This search goes through 10 films that contain silicon to find an electron affinity of 4.2 eV, within 0.1 eV. We calculate the electron affinity with HSEsol in VASP 6.6.1 for one crystal at a time. We use crystal structures that r2SCAN relaxed beforehand. Earlier calculations provide the following values of the band gap for the candidates.

| candidate | crystal structure | film | band gap (eV) |
|---|---|---|---|
| CdSiBi2(110) | I-42d | 9.2 Å | 0.434 |
| Ag2HgSiTe4(100) | I-42m | 6.3 Å | 1.639 |
| Si2Ge2SnC(11-20) | P3m1 | 7.6 Å | 0.446 |
| HfSi2C3(110) | Cmc2_1 | 14.9 Å | 1.039 |
| SiGe(110) | zinc blende | 9.8 Å, H-capped | 1.652 |
| MgSiAs2(110) | I-42d | 8.4 Å | 1.534 |
| Si3Sn(11-20) | P3m1 | 8.0 Å, H-capped | 2.086 |
| Si2Ge(11-20) | P3m1 | 3.9 Å, H-capped | 2.831 |
| Si5Sn(11-20) | P3m1 | 6.0 Å, H-capped | 2.069 |
| HfSiSe(100) | P4/nmm | 7.2 Å | 0.198 |

Earlier results for films that contain silicon guide the search. In these crystals, the electron affinity is mostly smaller when the band gap is larger.

A first calculation for Si5Sn(11-20) yields 3.2 eV. The value falls short, so the search moves to a smaller band gap. HfSi2C3(110), at 1.039 eV, returns 3.1 eV. Against the rule of thumb, HfSi2C3(110) takes us further from the target. The band gap does not decide the outcome alone. A smaller band gap should raise the value, so we try HfSiSe(100) (0.198 eV) and find 4.6 eV. A straight line through the last two results puts the target at a band gap of about 0.422 eV. Among the crystals left, CdSiBi2(110) comes nearest with 0.434 eV, and it gives 4.1 eV. This crystal is therefore the one the search looks for.